**Screening crystals that contain hafnium by minimum direct gap**

Question: which of 15 crystals that contain hafnium has a minimum direct gap of 4.577 eV, within 0.100 eV? We calculate the minimum direct gap one candidate at a time, using LDA in GPAW.

Earlier calculations cover the mean nearest-neighbour distance of each candidate. The values are collected in this table.

```
candidate,structure,mean nearest-neighbour distance (Å)
BaSrHfTiO6,F-43m,2.135
HfGeO4,Cmmm,1.925
HfPbO3,cubic perovskite,2.210
Hf4TiSi2SnO16,P-4m2,1.796
Hf3TiO8,I-42m,1.962
ZrHfS4,P-3m1,2.521
HfPI,P3m1,2.648
ZrHf2TiO8,Immm,1.995
HfIrSb,half-Heusler,2.691
HfNiSn,half-Heusler,2.588
HfSnPb2O6,P4/mmm,2.183
HfO2,P2_1/c,2.058
HfSnSe2S2,P3m1,2.579
Hf2SiGeO8,I-4,1.783
BaSrHf2O6,Amm2,2.209
```

Among crystals that contain hafnium, a larger mean nearest-neighbour distance mostly goes with a smaller minimum direct gap. This comes from earlier results. It helps us pick the next candidate.

Candidate 1 is BaSrHf2O6. It gives 3.772 eV. The result is below the target. The next candidate should have a smaller mean nearest-neighbour distance. We take Hf3TiO8, whose mean nearest-neighbour distance is 1.962 Å, and get 3.554 eV. With Hf3TiO8, the value moved away from the target. This shows that the mean nearest-neighbour distance is only a rough guide. Since the value is too low, we look for a smaller mean nearest-neighbour distance. Hf2SiGeO8 has 1.783 Å. It gives 4.609 eV. This is the crystal the search was after. It took three runs to find it.